The goal is a minimum direct gap of 0.62 eV, within 0.05 eV, among 12 crystals that contain phosphorus. Each candidate is calculated in turn, using LDA in Elk. The structures had been relaxed beforehand with PBEsol.

The candidates and their known mean atomic masses are as follows.

```
candidate          mean atomic mass (u)
AlGaAsP (Pmm2)                       51
In2BP3 (I-4m2)                       56
KMg4As2P (P4/mmm)                    40
RbCaInP2 (P-4m2)                     60
Mg3Cd3P4 (P-42m)                     53
GaAlP2 (R3m)                         40
Ca3PCl3 (Pm-3m)                      37
GaBSbP (P3m1)                        58
GaBP2 (P3m1)                         36
Ca2PCl (R-3m)                        37
Al2SbP (P-4m2)                       52
Ca4SbPO (I4mm)                       47
```

Among crystals that contain phosphorus, a higher mean atomic mass has mostly gone with a smaller minimum direct gap in earlier results, and the search uses this as a guide.

A first run on In2BP3 yields 0.27 eV.

Below target, so we choose a lower mean atomic mass. AlGaAsP (51 u) gives 1.28 eV.

The linear estimate from the last two results is a mean atomic mass of about 54 u. Mg3Cd3P4, with 53 u, is nearest among those left and gives 0.30 eV.

A straight line through the last two results puts the target at a mean atomic mass of about 52 u. Of the candidates left, Al2SbP comes nearest with 52 u, and it gives 0.55 eV.

In short, no crystal was found for the target of 0.62 eV after four runs. Judging by the results and the search rule, the mean atomic mass should lie between 51 u and 52 u, and no candidate left untried lies there. The closest so far is Al2SbP's 0.55 eV.